LaMnSi2 (Cmcm): setting the density by biaxial strain in the (010) plane

Calculations with PBEsol, run in the unnamed plane-wave code, are used to find the biaxial strain in the (010) plane at which LaMnSi2 (Cmcm) has a density of 5.651 g/cm³ to within 0.010 g/cm³. Runs can be performed only at -2, -1, 0, +1 and +2 %.

The first run, at -2 %, gives 5.921 g/cm³.

The value so far is too high. Since stretching a crystal usually lowers its density, the next setting is -1 %, which gives 5.852 g/cm³.

The straight line through the two most recent runs meets the target at about +1.9 %. At +2 %, the nearest setting, the result is 5.645 g/cm³.

That meets the target of 5.651 g/cm³ within the tolerance, and the search stops after three runs.